**Work function among films that contain lithium**

The question was which of 13 films that contain lithium had a work function of 4.56 eV, within 0.06 eV. The work function was calculated for one candidate at a time with PBEsol in Quantum ESPRESSO. The mean nearest-neighbour distance of each candidate, known from earlier calculations, was as follows.

```
candidate       crystal structure                    film  mean nearest-neighbour distance (Å)
Li2AgPb(110)                F-43m                   7.0 Å                                2.744
Li2GaPd(110)                F-43m                  12.8 Å                                2.544
Li2CrF6(100)             P4_2/mnm                   6.9 Å                                1.793
Li2FeCoO4(010)               C2/m                   4.2 Å                                1.868
LiAuSn2(10-10)              P-3m1                   7.5 Å                                2.690
Li2InPd(110)                F-43m                   6.7 Å                                2.638
LiCoO2(11-20)              P6_3mc                   4.2 Å                                1.826
Li2MgTl(110)              Heusler                   7.1 Å                                2.825
Li2TiInO4(001)                  –  8 Å, In at the surface                                1.977
LiCdCu2(10-10)           P6_3/mmc                   7.3 Å                                2.463
LiCd(10-10)                  R-3m                   5.2 Å                                2.807
LiZr(100)                  P4/nmm                   9.0 Å                                2.930
SrLi4N2(110)             I4_1/amd                   4.0 Å                                1.984
```

In earlier results for films that contain lithium, those with a larger mean nearest-neighbour distance tended to have a smaller work function. Candidates were chosen with this in mind.

The calculation for Li2AgPb(110), the starting candidate, gave 3.94 eV. The value lay below the target, so LiCdCu2(10-10), with a smaller mean nearest-neighbour distance (2.463 Å), followed. It gave 4.33 eV. Too low. The search moved to a smaller mean nearest-neighbour distance and chose SrLi4N2(110), at 1.984 Å, which gave 2.92 eV. SrLi4N2(110) went against the expected trend, moving away from the target, which showed that more than the mean nearest-neighbour distance mattered. Since the value fell short of the target, the next candidate was Li2CrF6(100), with a smaller mean nearest-neighbour distance of 1.793 Å. Its result was 7.79 eV. Drawing a straight line through the previous two results pointed to a mean nearest-neighbour distance of about 1.920 Å. Among those left, Li2FeCoO4(010) (1.868 Å) was closest. Its result was 4.34 eV. A linear estimate from the last two results placed the target near a mean nearest-neighbour distance of 1.863 Å. The closest candidate left was LiCoO2(11-20), with 1.826 Å, which gave 4.56 eV. The crystal therefore met the requirement, and the search stopped here.